**Finding the biaxial strain in the (0001) plane that gives NaLiBrCl (R3m) the minimum optical phonon frequency we want**

At which biaxial strain in the (0001) plane does NaLiBrCl (R3m) reach a minimum optical phonon frequency of 67 cm⁻¹, within 2 cm⁻¹? We answer that by running PBE calculations in the unnamed plane-wave code. The runs are limited to -3, -1.5, 0, +1.5 and +3 %, with nothing in between.

First try: 0 %, which gives 78 cm⁻¹. The value is above the target, but one run doesn't tell us which way to move. At -3 % we get 85 cm⁻¹. From a straight line through the last two runs, the target should be around +4.7 %. We run at +3 %, the nearest available setting, and get 61 cm⁻¹. A linear estimate based on the last two runs says about +1.5 %. The nearest setting we have is +1.5 %, giving 72 cm⁻¹. No available setting hits the target. The results for +1.5 % and +3 %, which are next to each other, lie on either side of 67 cm⁻¹, but both fall outside the tolerance. The closest is +1.5 %, with 72 cm⁻¹. Linear interpolation between them gives about +2.2 %.